This section determines the pressure for which the lattice parameter c of H4CSN2 (Pmc2_1) is 6.60 Å within 0.04 Å. All runs use rVV10 in the unnamed plane-wave code. Runs are available at 0, 1, 2 and 4 GPa and at no intermediate or further settings.

Starting at 0 GPa, the calculated value is 7.38 Å. So far the result is too high. From physics, pressure usually shortens the lattice parameters. Accordingly, 2 GPa was run next, and it gave 6.99 Å. A linear estimate from the last two results gives about 4.0 GPa. The closest setting that can be used is 4 GPa, and it gives 6.58 Å. The target is reached at 4 GPa, where the value is 6.58 Å.